The task is to find which of 15 point defects in crystals that contain zirconium has a defect formation energy of 0.8 eV, to within 0.2 eV. Calculations with PBEsol in Quantum ESPRESSO 7.5 give the defect formation energy of one candidate at a time.

For each candidate, earlier calculations already provide the maximum shift of a host atom. The following table summarises these values.

\begin{tabular}{lrrr}
\hline
candidate & crystal structure & defect & max. shift of a host atom (Å) \\
\hline
ZrHfO4 & Pmn2\_1 & Zr-on-Hf antisite, cell of 24 atoms & 0.02 \\
ZrO2 & P4\_2/nmc & O interstitial, cell of 49 atoms & 0.92 \\
Zr3N2 & R-3c & N vacancy, cell of 29 atoms & 0.06 \\
ZrZnNi4 & F-43m & Ni vacancy, cell of 23 atoms & 0.08 \\
ZrHf3Ti2N6 & P2/m & Zr-on-Hf antisite (site 1 of 2), cell of 24 atoms & 0.03 \\
ZrHf2TiO8 & C2/m & O vacancy (next to 1 Hf, 1 Ti and 1 Zr), cell of 35 atoms & 0.14 \\
ZrNbCN & R3m & N-on-C antisite, cell of 28 atoms & 0.04 \\
ZrHfN2 & P-6m2 & Hf-on-Zr antisite, cell of 36 atoms & 0.02 \\
ZrCdN2 & R-3m & Cu interstitial, cell of 29 atoms & 0.48 \\
Zr4O & Pm-3m & Zr vacancy (14-fold site), cell of 39 atoms & 0.08 \\
Zr4Pd2O & Fd-3m & H interstitial, cell of 29 atoms & 0.05 \\
ZrHfC2 & R-3m & Zr-on-Hf antisite, cell of 28 atoms & 0.01 \\
ZrTi3O8 & C222 & O vacancy (site 1 of 3), cell of 35 atoms & 0.17 \\
ZrZn2 & cubic Laves & Zn vacancy, cell of 23 atoms & 0.06 \\
ZrTi2N3 & P-3m1 & Ti vacancy, cell of 23 atoms & 0.10 \\
\hline
\end{tabular}

The choice follows a trend from earlier results for point defects in crystals that contain zirconium: those with a larger maximum shift of a host atom mostly have a higher defect formation energy. The first candidate is the N vacancy in Zr3N2, and its defect formation energy is 0.0 eV. Too low, so we pick a crystal with a larger maximum shift of a host atom. The choice is the O vacancy in ZrTi3O8, at 0.17 Å, which gives 5.4 eV. Since the value is too high, the search moves to the Zr vacancy in Zr4O, whose maximum shift of a host atom is smaller at 0.08 Å. Its result is 0.9 eV. This crystal is the one the search looks for, so the search ends.